### Matching a target Debye temperature within a set of crystals that contain gallium

The task is to identify, among 11 crystals that contain gallium, a crystal whose Debye temperature equals 280.18 K within 10.00 K. Calculations are performed with PET-OMAD-S in UPET 0.3.1 for one candidate at a time. The following table lists the volume per atom of each candidate, as known from earlier calculations.

<table>
<tr><th>candidate</th><th>volume per atom (Å³)</th></tr>
<tr><td>SrGa2Ir3 (P6/mmm)</td><td>17.37</td></tr>
<tr><td>YSc2Ga2N5 (R3m)</td><td>11.04</td></tr>
<tr><td>GaAs (wurtzite)</td><td>22.71</td></tr>
<tr><td>Al3Ga6In2SbP12 (C2)</td><td>21.64</td></tr>
<tr><td>Ga3In3As2N4 (P3m1)</td><td>16.95</td></tr>
<tr><td>Y6AlGaN8 (C2/m)</td><td>12.89</td></tr>
<tr><td>AlGa2InAs4 (Cm)</td><td>24.07</td></tr>
<tr><td>AlGa3Te2S4 (Cm)</td><td>25.08</td></tr>
<tr><td>Sc6Al3GaN10 (Amm2)</td><td>10.27</td></tr>
<tr><td>AlGaIn3Sb5 (Cm)</td><td>32.14</td></tr>
<tr><td>Sc3Ta3AlGaN2 (Amm2)</td><td>15.23</td></tr>
</table>

In earlier results for crystals that contain gallium, those with a larger volume per atom have mostly shown a lower Debye temperature, and the selection of candidates relies on this. We begin with Al3Ga6In2SbP12, and the calculation gives 313.53 K. Since the result lies above the target, we turn to a crystal with a larger volume per atom, namely AlGa2InAs4 at 24.07 Å³. It gives 290.47 K. From the last two results on a straight line, the target lies at about 25.15 Å³ in volume per atom. The run on AlGa3Te2S4 (25.08 Å³) gives 244.22 K. The search ends here without a match. Judging from the results so far and the rule that guided the selection, the sought crystal should have a volume per atom between 24.07 Å³ and 25.08 Å³, yet none of the untried candidates falls within that interval. The closest result was that of AlGa2InAs4, with 290.47 K.